Tuning the volume per atom of TiNiSn (half-Heusler) through the biaxial strain in the (001) plane

The aim is to find the biaxial strain in the (001) plane at which the volume per atom of TiNiSn (half-Heusler) equals 17.97 Å³ to within 0.03 Å³. I use rev-vdW-DF2 calculations carried out with CP2K. Only the settings 0, +0.75, +1.5 and +2.25 % could be computed, so the answer has to be chosen from among them.

I start at +0.75 % and obtain 17.78 Å³. At this point my result was too low. It is known that stretching a crystal usually gives it more volume, so the next setting I chose was +2.25 %, and it yielded 18.14 Å³. Following a straight line through the last two runs, the target should lie near +1.54 %. The nearest available setting, +1.5 %, gives 17.96 Å³. This matches the target of 17.97 Å³ within the tolerance, so I stopped the search after three runs.

For completeness, I list every run in the sequence in which it was carried out.

```
strain (%),volume per atom (Å³)
0.75,17.78
2.25,18.14
1.5,17.96
```